**Finding a target band gap among crystals of 5 elements**

Among 10 crystals of 5 elements, the task is to find one with a band gap of 4.9 eV, within 0.1 eV. Candidates were run with WC in Quantum ESPRESSO, one by one. Structures were relaxed with HSE06 first, and the properties were then calculated on those fixed structures with a different method. The table below gives the mean atomic mass of each candidate, which is known beforehand.

| candidate | structure | mean atomic mass (u) |
|---|---|---|
| CuAgHgSiS4 | I-4 | 66.0 |
| Zn3In3As2PTe3 | Cm | 92.0 |
| Al2Ga2GeSb2Te | C2 | 79.6 |
| Al3GaGeSb2Te | Cm | 74.3 |
| ZnCuAgSnS4 | I-4 | 60.5 |
| ZrHfSiGeO8 | I-4m2 | 41.5 |
| MgCuAgSiS4 | I-4 | 44.0 |
| ZnCuAgSiS4 | I-4 | 49.1 |
| AlGa3GeSb2Te | Cm | 85.0 |
| CuAgHgSiTe4 | I-4 | 113.8 |

Earlier results for crystals of 5 elements show that those with a higher mean atomic mass mostly have a smaller band gap. This guides the choice of the next candidate. First in line is Al2Ga2GeSb2Te. Its band gap is 0.6 eV. That is too low, so a crystal with a lower mean atomic mass comes next: ZrHfSiGeO8, with a mean atomic mass of 41.5 u. It gives 4.9 eV. That matches the target of 4.9 eV, and the search ends with this crystal.